Screening films with (11-20) faces for a specified electron affinity

Candidates: 11 films with (11-20) faces. Target: an electron affinity of 4.1 eV, within 0.1 eV. Method revPBE, code GPAW 26.7.0, one candidate per run. Before these calculations, all structures were relaxed with PBE. From earlier calculations, the band gap values are as follows.

```json
[
  {"candidate": "AlInAsP(11-20)", "crystal structure": "R3m", "film": "10.3 Å", "band gap (eV)": 0.96},
  {"candidate": "AlGaInP3(11-20)", "crystal structure": "P3m1", "film": "8.0 Å", "band gap (eV)": 1.48},
  {"candidate": "MgHgS2(11-20)", "crystal structure": "R3m", "film": "8.3 Å", "band gap (eV)": 1.77},
  {"candidate": "Zn6Cd2TeS7(11-20)", "crystal structure": "–", "film": "8 Å, Te at the surface", "band gap (eV)": 2.32},
  {"candidate": "AlIn2As3(11-20)", "crystal structure": "P3m1", "film": "4.3 Å", "band gap (eV)": 1.74},
  {"candidate": "BaSrF4(11-20)", "crystal structure": "R-3m", "film": "8.6 Å", "band gap (eV)": 5.40},
  {"candidate": "GaInAsN(11-20)", "crystal structure": "P3m1", "film": "7.4 Å", "band gap (eV)": 0.34},
  {"candidate": "GaInSbAs(11-20)", "crystal structure": "P3m1", "film": "8.7 Å", "band gap (eV)": 1.00},
  {"candidate": "Zn3CdSe2S2(11-20)", "crystal structure": "P3m1", "film": "8.0 Å", "band gap (eV)": 2.03},
  {"candidate": "Mg2Zn8S5O5(11-20)", "crystal structure": "–", "film": "8 Å, O at the surface", "band gap (eV)": 1.81},
  {"candidate": "MgZnO2(11-20)", "crystal structure": "P3m1", "film": "9.9 Å", "band gap (eV)": 2.13}
]
```

In earlier results for films with (11-20) faces, the electron affinity is mostly smaller when the band gap is larger. This is used to choose the next candidate.

For AlIn2As3(11-20), the first candidate, the electron affinity comes out as 3.5 eV.

Since the value is below the target, a candidate with a smaller band gap follows: AlInAsP(11-20), at 0.96 eV. Result: 4.1 eV.

The target value 4.1 eV is met by this crystal, and the search stops.